Searching crystals of space group P-62m for a target minimum direct gap

The task is to find which of 9 crystals of space group P-62m has a minimum direct gap of 1.64 eV, within 0.10 eV. The minimum direct gap is calculated for one candidate at a time, with HSE06 in VASP 6.6.1. Relaxation of the structures was done first, with r2SCAN. Known values of the mean atomic mass for the candidates are these.

```
candidate,mean atomic mass (u)
CaAs,57.5
Sr2H3NO6,24.0
NaS,27.5
K5LiSe3,48.8
K5NaSe3,50.6
Ba2H3NO6,32.3
CaCuAs,59.5
Ca2H3NO6,16.1
K5CuSe3,55.1
```

Earlier results for crystals of space group P-62m show a trend. Those with a higher mean atomic mass mostly have a smaller minimum direct gap. This guides the choice. The rule applies only to crystals of space group P-62m. First candidate: Sr2H3NO6. The calculation gives 5.23 eV. Too high. The next pick is CaAs, whose mean atomic mass is higher, at 57.5 u. The result is 1.59 eV. It matches the target of 1.64 eV. The search stops after two runs.